Which of 8 crystals of four elements has a band gap of 1.27 eV, within 0.06 eV? This is found by calculations with revPBE+D3(BJ) in SIESTA 5.4.2, one candidate at a time. The crystal structures were relaxed beforehand with PBE. This is a different method.

The candidates are listed below, with their known mean atomic mass.

```
candidate,mean atomic mass (u)
Li4Ag4S3O (Imm2),47.6
Zn2GeSnO6 (R3),41.8
CsPH2O4 (P2_1/m),28.7
Rb3K3Au2O2 (P-4m2),80.0
Li4Ag4SO3 (Imm2),44.9
Li2Ag2SO (Immm),46.3
Ga2In3Sb4As (R3m),104.6
Al2In3Sb3As2 (R3m),91.4
```

Earlier results for crystals of four elements show that those with a higher mean atomic mass mostly have a smaller band gap. This is used to guide the choice.

For CsPH2O4, taken first, a band gap of 5.40 eV is found. The value is too high. The next candidate, Al2In3Sb3As2, has a higher mean atomic mass (91.4 u). For it, 0.00 eV is obtained. A linear estimate points to a mean atomic mass of about 76.7 u. Among the remaining crystals, Rb3K3Au2O2 is closest (80.0 u). For it, 0.27 eV is found. By a linear estimate, a mean atomic mass of about 37.8 u is needed. The closest remaining candidate is Zn2GeSnO6 (41.8 u). The result is 1.31 eV. The crystal sought has therefore been found.